The aim here is to find the strain along [0001] under uniaxial stress at which BaSi2 (CdI2 type) has a uniaxial stress of -0.9 GPa, within 0.2 GPa. The uniaxial stress was calculated with r2SCAN in the unnamed code. The setting can take only the values -2.4, -1.2, +1.2 and +2.4 %, and no other values were available for the calculations.

The search begins at -2.4 %, with a result of -1.7 GPa. At this point the value is too low. It is known that more stretching needs more tensile stress. Following this, we chose +1.2 %, which gives 0.9 GPa.

Fitting a straight line to the last two points gives an estimate of about -1.3 %. The next run is at the nearest available setting, -1.2 %, and gives -0.8 GPa. With this, the target of -0.9 GPa is met within the tolerance, and the search is finished after three runs.